The question here is which of 9 crystals that contain thorium has a band gap of 0.5 eV, within 0.1 eV. The band gap is calculated with rVV10 in VASP, for one candidate at a time. As a starting point, the following table lists the formation energy for each candidate, as known from earlier calculations.

| candidate | structure | formation energy (eV/atom) |
|---|---|---|
| ThTe3 | P2_1/m | -0.9322 |
| Th2Se3S3 | Pm | -1.4973 |
| ThS3 | P2_1/m | -1.6851 |
| ThCaBr6 | Pmma | -2.1314 |
| Th2SeS5 | Pm | -1.6345 |
| ThSe2S | Pm | -1.4497 |
| ThCa2HfBr12 | Pmm2 | -1.9457 |
| ThSe3 | P2_1/m | -1.3367 |
| ThTe2I2 | C2/m | -1.1842 |

Earlier results for crystals that contain thorium show that those with a higher formation energy mostly have a smaller band gap. This guides the choice among the candidates.

Taking ThCa2HfBr12 as the first candidate, we obtain a band gap of 1.1 eV. Since the result exceeds the target, we turn to a higher formation energy and take Th2Se3S3, with -1.4973 eV/atom, which gives 1.4 eV. The result for Th2Se3S3 departs from the target, against the rule of thumb, which makes clear that the formation energy is not all that counts. The search proceeds nonetheless. Since the result exceeds the target, we turn to a higher formation energy and take ThTe3, with -0.9322 eV/atom, which gives 0.3 eV. This is too low, so a crystal with a lower formation energy comes next: ThTe2I2, whose formation energy is -1.1842 eV/atom. It gives 0.5 eV. That agrees with 0.5 eV within the tolerance, so this crystal is the one we were looking for.